## Choice of biaxial strain in the (001) plane for a required volume per atom in Al3Ni9C (P4/mmm)

This memo tracks a search on Al3Ni9C (P4/mmm). The biaxial strain in the (001) plane is varied until the volume per atom is 11.13 Å³ within 0.02 Å³. All runs use PET-OMat-S in UPET. Runs are possible at -2.4, -1.2, 0, +1.2 and +2.4 % only.

Start at 0 %. Result: 11.04 Å³.
It is known that stretching a crystal usually gives it more volume. The value is too low, so +1.2 % is the next setting. It gives 11.14 Å³.
The result is close enough to 11.13 Å³. The search ends here, after two runs.
An exact 11.13 Å³ would fall near +1.08 %, interpolated between runs.